Calculations with PBE, run in VASP, were set up to find the pressure at which the change in volume per atom of Al3SbAsP (P3m1) reached -9.9 %, give or take 0.3 %. Only a fixed set of settings was available for the simulations: 2, 4, 6 and 8 GPa.

At 2 GPa, the starting point, the result was -2.9 %.
The first run had used the setting at one end of the range, and its value came out too high. That left only settings on one side, so the next run used 4 GPa, which gave -5.5 %.
Fitting a straight line to the last two runs gave an estimate of about 7.4 GPa. The closest available setting was 8 GPa, and it yielded -9.7 %.
That was close enough to -9.9 %, and the search ended after three runs.

The following table gathers the runs described so far, from first to last.

```
pressure (GPa)	change in volume (%)
2	-2.9
4	-5.5
8	-9.7
```